Among 11 crystals of space group Pc that contain oxygen, a crystal with a band gap of 2.9 eV within 0.1 eV is sought. The band gap is obtained for one candidate after another from PBE calculations in VASP. Each candidate is listed below together with its known mean atomic mass.

```
candidate  mean atomic mass (u)
TaAsP4O10                  33.7
TaBiP4O10                  42.1
AlGaGeO5                   31.2
AlGaSiO5                   25.6
ReMoN2O2                   57.0
TaSbP4O10                  36.7
Ga3InO6                    42.0
HfVO4                      48.9
Al3InO6                    29.2
HfWO4                      71.1
Sc3InO6                    34.6
```

Earlier results for crystals of space group Pc that contain oxygen show that those with a higher mean atomic mass mostly have a smaller band gap. This guides the choice of the next candidate.

The search begins with ReMoN2O2. Its band gap is calculated as 0.0 eV.

Since the result falls short of the target, the next candidate should have a lower mean atomic mass. This is Al3InO6 (29.2 u), which gives 3.3 eV.

A linear estimate from the last two results places the target near a mean atomic mass of 32.6 u. The closest remaining candidate is TaAsP4O10, at 33.7 u. Its result is 1.9 eV.

From a straight line through the previous two results, the target should lie at a mean atomic mass of about 30.5 u. The nearest remaining crystal, AlGaGeO5 at 31.2 u, gives 2.9 eV.

This satisfies the target: AlGaGeO5 gives 2.9 eV. The search ends here.